We want the biaxial strain in the (001) plane at which In2Ge2O7 (C2/m) has a band gap of 1.895 eV, give or take 0.030 eV. To find it we run LDA calculations with SIESTA. The starting point is a set of structures relaxed with PBEsol, a different method from the one behind these results. We're limited here, because the only settings available for a run are -1.5, 0, +1.5 and +3 %.

The first run is at −1.5 %, and it comes out at 1.968 eV. The first run lay at the limit of the available settings, and its value is too high. Of the settings left, 0 % is taken next. The result is 1.838 eV. So −1.5 % and 0 % sit next to each other in the list of settings, and the target, 1.895 eV, falls between their results, yet neither is close enough. The best we can do is 0 %, which gives 1.838 eV. Drawing a straight line between the two results, the target would be reached at about −0.7 %.